The biaxial strain in the (11-20) plane at which CdCu2Sn (P-6m2) reaches a target volume per atom

We search for the biaxial strain in the (11-20) plane that sets the volume per atom of CdCu2Sn (P-6m2) to 19.226 Å³ within 0.009 Å³. Each run uses PBE in GPAW. Calculations are available only at -1.2, 0, +1.2 and +2.4 %.

Our first run uses +1.2 % and returns 19.205 Å³. The result to date is too low. The next step follows from the fact that stretching a crystal usually gives it more volume. Setting +2.4 % gives 19.228 Å³. This agrees with the target within the tolerance, and the search ends. Between the runs, interpolation gives about +2.30 % for exactly 19.226 Å³.